To find which of 11 crystals of space group R3 reaches an effective hole mass of 0.63 mₑ within 0.09 mₑ, the candidates are calculated one by one with PBE in Quantum ESPRESSO 7.5.

For each candidate, the minimum direct gap is already known from earlier calculations and is given in the following table.

```
candidate,minimum direct gap (eV)
AlGa2As3,0.5
CaSc2ZrO6,4.4
Ga3In3WO12,2.2
Ba3Mg2HgB3O9F3,2.8
CaSc2HfO6,4.6
MgSeO,1.5
TiCd2GeO6,2.3
CaSc2TiO6,3.5
Mg2ZrTiS6,1.4
NaLiNb2Se6,0.7
MgCdGe2O6,2.4
```

As earlier results for crystals of space group R3 show, those with a larger minimum direct gap tend to have a larger effective hole mass, which serves as a guide in choosing candidates.

Starting with CaSc2ZrO6, the calculation gives 2.32 mₑ. To bring the value down, the next candidate is MgCdGe2O6, whose minimum direct gap is smaller at 2.4 eV. The result is 2.31 mₑ. Next comes NaLiNb2Se6, chosen for its smaller minimum direct gap of 0.7 eV because the last result was too high, and it yields 0.67 mₑ. The tolerance is satisfied, which identifies this crystal as the one the search was looking for.